In this example, runs with rev-vdW-DF2 in VASP 6.6.1 are made at different settings of biaxial strain in the (0001) plane until the maximum atomic spin moment of VWTe3Se (P3m1) lies within 0.01 μB of 0.88 μB. For this question, the available settings are -1.2, 0, +1.2 and +2.4 % only.

At -1.2 %, the starting point, the result is 0.79 μB. An extreme setting was used first, and the value it produced is below the target. Because no setting lies further out, the search proceeds inward to 0 %, which gives 0.82 μB. A linear estimate gives about +2.4 %. The next run uses the nearest available setting, +2.4 %, and yields 0.91 μB. A straight line through the last two runs reaches the target at about +1.6 %. The nearest available setting is +1.2 %, which gives 0.87 μB. This meets the target of 0.88 μB within the tolerance. The search is complete.